### Search for a target quasiparticle mass enhancement among crystals of three elements

This section searches 12 crystals of three elements for one whose quasiparticle mass enhancement is 1.473, within 0.100. Each candidate is calculated separately with PBEsol+DMFT in w2dynamics. The crystal structures were relaxed beforehand with PBEsol, a different method from the one used for these values. The DMFT results are for the paramagnetic state at 600 K.

Earlier calculations give the following values of maximum instantaneous d-shell moment for the candidates.

| candidate | structure | max. instantaneous moment of a d shell (μB) |
|---|---|---|
| Fe2Se2S | C2 | 1.68 |
| CoNi2Pt12 | I4/m | 1.88 |
| BaRuO3 | cubic perovskite | 1.75 |
| Al3Fe4Ni | Cmmm | 1.82 |
| VSiO2 | R-3m | 1.84 |
| HgPdS2 | P3m1 | 0.99 |
| ZnCuS2 | P-4m2 | 0.52 |
| FeSiGe | I4/mmm | 1.63 |
| Co2PdPt | Pmmm | 1.88 |
| TiAl10W | P312 | 1.69 |
| Fe6Ge2B | P-62m | 2.20 |
| Fe3Ge2Pb | P6/mmm | 1.92 |

In selecting candidates, use was made of the observation that crystals of three elements with a larger maximum instantaneous d-shell moment mostly have a larger quasiparticle mass enhancement, according to earlier results. For the first candidate, CoNi2Pt12, the quasiparticle mass enhancement comes out as 1.720. Since the result is too high, BaRuO3 is chosen next for its smaller maximum instantaneous d-shell moment of 1.75 μB. Its calculated value is 2.109. The result for BaRuO3 moved away from the target, contrary to the rule of thumb, so the maximum instantaneous d-shell moment does not alone determine the outcome. The search continues. Since the result is too high, FeSiGe is chosen next for its smaller maximum instantaneous d-shell moment of 1.63 μB. Its calculated value is 1.434. As the result lies within the tolerance, the search ended with this crystal.